# Searching among crystals that contain platinum for a target minimum optical phonon frequency

Looking for a minimum optical phonon frequency of 87.18 cm⁻¹ within 3.00 cm⁻¹ among 13 crystals that contain platinum, calculating one candidate at a time with MACE-MPA-0 in MACE 0.3.16. The table below gives the volume per atom of each candidate, taken from earlier calculations.

```json
[
  {"candidate": "Al2CoPt3", "structure": "P4mm", "volume per atom (Å³)": 14.042},
  {"candidate": "PtRh", "structure": "P4/nmm", "volume per atom (Å³)": 14.888},
  {"candidate": "Fe7Pt", "structure": "Cmmm", "volume per atom (Å³)": 12.546},
  {"candidate": "FeNi2Pt", "structure": "Pmm2", "volume per atom (Å³)": 12.527},
  {"candidate": "Pt3RuSi3Ge", "structure": "R3", "volume per atom (Å³)": 14.380},
  {"candidate": "CoPtB", "structure": "Ima2", "volume per atom (Å³)": 10.571},
  {"candidate": "NiCu2Pt", "structure": "R3m", "volume per atom (Å³)": 12.929},
  {"candidate": "Cu4Pt", "structure": "Immm", "volume per atom (Å³)": 12.819},
  {"candidate": "FeCoPt", "structure": "I4mm", "volume per atom (Å³)": 13.130},
  {"candidate": "FeCo3Ni3Pt", "structure": "P-4m2", "volume per atom (Å³)": 11.748},
  {"candidate": "TiCuPtMo9", "structure": "P4mm", "volume per atom (Å³)": 15.549},
  {"candidate": "CoNiPt", "structure": "P3m1", "volume per atom (Å³)": 12.954},
  {"candidate": "Pd3Pt2", "structure": "Immm", "volume per atom (Å³)": 15.439}
]
```

The choice is guided by earlier results for crystals that contain platinum, where a larger volume per atom mostly came with a lower minimum optical phonon frequency.

1. The first run is FeCo3Ni3Pt, giving 117.23 cm⁻¹.
2. Too high, so we chose CoNiPt, with a larger volume per atom of 12.954 Å³. It gives 89.00 cm⁻¹.

That matches 87.18 cm⁻¹ within the tolerance, so this is our crystal.